This section asks which of 14 crystals that contain lithium reaches a band gap of 11.5 eV, to within 0.2 eV. Candidates are calculated one by one with mBJ in VASP 6.6.1. The crystal structures had been relaxed with PBEsol before these calculations. The mean atomic mass of each candidate is already known and listed below.

| candidate | mean atomic mass (u) |
|---|---|
| Li2ScBiS4 (C2/m) | 50 |
| KLiS2 (P6_3/mmc) | 28 |
| Li2Sn2O5 (Ccc2) | 37 |
| Li2PtF6 (P4_2/mnm) | 36 |
| LiGaSe2 (I-42d) | 59 |
| LiZnPSe4 (I-4) | 60 |
| Li2BiAsO6 (R3) | 39 |
| KLiTaNbO6 (R3) | 42 |
| Na3LiO2 (Pn-3m) | 18 |
| LiGeNO (Pca2_1) | 27 |
| NaLi3F4 (Pm-3m) | 15 |
| LiI (rock salt) | 67 |
| Li2H2SeO5 (P2_1) | 17 |
| LiTaNbHO6 (R3) | 38 |

Within crystals that contain lithium, earlier results show a trend. Those whose mean atomic mass is higher mostly have a band gap that is smaller. This trend guides which candidate is taken next.

The first calculation is for Li2Sn2O5. It yields a band gap of 3.8 eV.

Being below the target, this calls for a candidate with a lower mean atomic mass. NaLi3F4, at 15 u, gives 11.4 eV.

This value is within the tolerance. The search thus ends after two runs with this crystal.